The question to be answered is at which pressure the lattice parameter c of ReWS4 (P-6m2) reaches 12.22 Å, within 0.02 Å. It is answered by calculations with rev-vdW-DF2 in VASP 6.6.1. Calculations can be carried out at the following settings only: 0, 1.5, 3 and 4.5 GPa.

A starting value of 12.04 Å is obtained at 1.5 GPa. The next setting is fixed by the observation that pressure usually shortens the lattice parameters. As the present value is too low, the run is made at 0 GPa. It gives 12.21 Å. This is within the tolerance, and the search is ended.